Here is how I searched 12 crystals that contain oxygen for a volume per atom of 10.23 Å³, within 0.30 Å³. The runs used PBE in VASP 6.6.1, one candidate at a time.

Each candidate's mean atomic mass was already available:

| candidate | structure | mean atomic mass (u) |
|---|---|---|
| HoO3 | Fm-3m | 53.2 |
| Ho2O | I4/mcm | 115.3 |
| Si5O12 | P2 | 19.6 |
| SrO | Imm2 | 51.8 |
| LiNbO3 | R3c | 29.6 |
| CrO2 | rutile | 28.0 |
| CaH12Cl2O6 | P321 | 10.4 |
| SrAlO | P4/mmm | 43.5 |
| LaRuPO | P4/nmm | 71.7 |
| Zn5O3 | P-6m2 | 46.9 |
| InO2 | P4_2/nnm | 48.9 |
| KTaO3 | I4mm | 53.6 |

For crystals that contain oxygen, earlier results show a clear trend. A higher mean atomic mass usually means a larger volume per atom. So I picked candidates with that in mind.

The first candidate was InO2. Its volume per atom came out at 15.76 Å³.

The value was too high, so the next candidate needed a lower mean atomic mass. CaH12Cl2O6 has 10.4 u. Its result was 10.33 Å³.

That matches 10.23 Å³ within the tolerance. This is the one. It took two runs.